## Biaxial strain in the (010) plane needed for a given band gap in GeSn3O8 (Pmmm)

Calculations with HSE06@PBE, run in GPAW, were used to find the biaxial strain in the (010) plane that brings the band gap of GeSn3O8 (Pmmm) to 2.502 eV, allowing a deviation of 0.020 eV. Atomic positions and cells were taken from a prior relaxation with r2SCAN. For this question the available runs cover -1, -0.5, 0, +0.5 and +1 % only.

The opening run is made at 0 % and comes out at 2.610 eV. The value lies above the target. With only one point it is unclear in which direction to move, so the next run is at -1 %. It gives 2.809 eV. A linear estimate from the last two results puts the target near +0.54 %, so the next run is at +0.5 %, the closest setting available, and gives 2.513 eV. This result lies within the tolerance, and the search ends.